# A crystal with a given formation energy among crystals that contain sulfur

We search 11 crystals that contain sulfur for a formation energy of -0.215 eV/atom, within 0.050 eV/atom. Each candidate is calculated in turn with PBEsol in Quantum ESPRESSO 7.5. The table below lists the volume per atom of each candidate from earlier calculations.

\begin{tabular}{lr}
\hline
candidate & volume per atom (Å³) \\
\hline
Zn3CdTe2S2 (Cmm2) & 24.7 \\
SnS (NiAs type) & 23.7 \\
Sr2IrS2O2 (I4/mmm) & 17.2 \\
TaS (NiAs type) & 14.9 \\
TaNbS5 (P2/m) & 25.6 \\
ScCuS2 (P3m1) & 17.5 \\
SiS2 (P6\_222) & 26.0 \\
Cd2SeS (P3m1) & 26.5 \\
Hf2SN2 (P-3m1) & 14.0 \\
Ca2Zn2S3O (Pmm2) & 17.5 \\
ZnHg3TeSe2S (Amm2) & 27.7 \\
\hline
\end{tabular}

In earlier results for crystals that contain sulfur, volume per atom and formation energy mostly rise together. We pick candidates with this in mind.

Zn3CdTe2S2 is calculated first. The formation energy is -0.513 eV/atom. This is too low. A crystal with a larger volume per atom is next: ZnHg3TeSe2S, with 27.7 Å³. It gives -0.226 eV/atom. This crystal matches the target. No further candidates are needed.